This section determines the strain along [010] under uniaxial stress that brings the volume per atom of SiGeO4 (Cmmm) to 8.47 Å³, to within 0.01 Å³, using LDA as implemented in Quantum ESPRESSO 7.5. Calculations are available only at the settings 0, +1, +2 and +3 %.

The first run, at 0 %, gives 8.40 Å³. At this stage the value was too low. It is known that stretching a crystal usually gives it more volume. The search therefore turned to +2 %, and the result was 8.54 Å³. A linear estimate from the last two results places the target near +1.0 %. The closest setting that can be used is +1 %, and it yields 8.47 Å³. This is close enough to the target of 8.47 Å³, and the search stops.

The complete sequence of runs is shown in the table that follows, from first to last.

| strain (%) | volume per atom (Å³) |
|---|---|
| 0 | 8.40 |
| 2 | 8.54 |
| 1 | 8.47 |